At what biaxial strain in its plane does the mean nearest-neighbour distance of ZrSnSe4 (single layer) reach 2.6740 Å, within 0.0009 Å? Calculations with PBEsol in GPAW answer this question. The settings open to calculation are -1.6, -0.8, 0, +0.8 and +1.6 %.

A first calculation at −1.6 % gives 2.6715 Å.

The current value is too low. Since stretching a crystal usually moves its atoms apart, the setting should move accordingly. The next run uses 0 %. Its value is 2.6810 Å.

The target is enclosed by the runs at −1.6 % and 0 %. At −0.8 %, inside that range, the value is 2.6761 Å.

No available setting meets the target of 2.6740 Å. The two neighbouring settings −1.6 % and −0.8 % give results on either side of it. Both miss the tolerance. The nearest result is that of −0.8 %, which gives 2.6761 Å. Linear interpolation places the target at about −1.17 %.